# Finding the pressure that gives CaZrO3 (cubic perovskite) a desired density

The question here is at which pressure the density of CaZrO3 (cubic perovskite) reaches 4.277 g/cm³, within 0.006 g/cm³. Calculations with rigid-ion Morse in LAMMPS are used to answer it. Calculations are available only at the following settings: 0, 1.5, 3 and 6 GPa.

A first calculation at 0 GPa yields 4.244 g/cm³.

The value so far is too low. Since pressure raises the density, the next setting to try is 1.5 GPa, which gives 4.278 g/cm³.

With that, the target is met within the tolerance, and the search ends.